## Finding a target band gap among crystals that contain silicon

This search goes through 13 crystals that contain silicon, calculating the band gap of each in turn with G0W0@PBEsol in VASP, until one reaches 4.4 eV within 0.3 eV. All crystal structures had been relaxed with r2SCAN before these calculations. For guidance, the known mean atomic mass of each candidate appears in the following table.

```
candidate	structure	mean atomic mass (u)
Si5Ge	P3m1	36
HfSi3Ge2N8	Cc	37
InCuSi2O6	R3	33
Si5Ge3	Cmm2	45
NiSi2	fluorite	38
SiGe3	P-6m2	61
SiGe	zinc blende	50
FeSi	P2_13	42
Si3GeO8	C2/m	24
CoSi2	fluorite	38
SiGe	C2/c	50
Ca2Si	antifluorite	36
MgSiO3	R-3	20
```

Earlier results for crystals that contain silicon show that those with a higher mean atomic mass mostly have a smaller band gap. This guides the choice.

For SiGe (zinc blende), the first candidate, the band gap is 1.0 eV.

That is too low, so a crystal with a lower mean atomic mass is next: HfSi3Ge2N8, whose mean atomic mass is 37 u. It gives 4.5 eV.

This is the crystal that was looked for. It meets 4.4 eV, and the search needed two runs.